Calculations with PBEsol in GPAW were made to find at which strain along the line at right angles to a shortest lattice vector under uniaxial stress the band gap of In8Te2Se5S (single layer) would come to 1.31 eV, with a tolerance of 0.02 eV. No settings other than -3, -1.5, 0, +1.5 and +3 % could be used for the runs.

At -3 %, the first calculation yielded 1.69 eV. The first run used the extreme setting at one end of the available range, and its value was already too high. Only settings on one side of it could therefore bring the value down, and the next run used -1.5 %, which gave 1.61 eV. A straight line through the two most recent runs met the target at roughly +4.1 %. Since +3 % was the nearest available setting, it was taken next. It gave 1.31 eV. With this value inside the tolerance, the search was complete after three runs.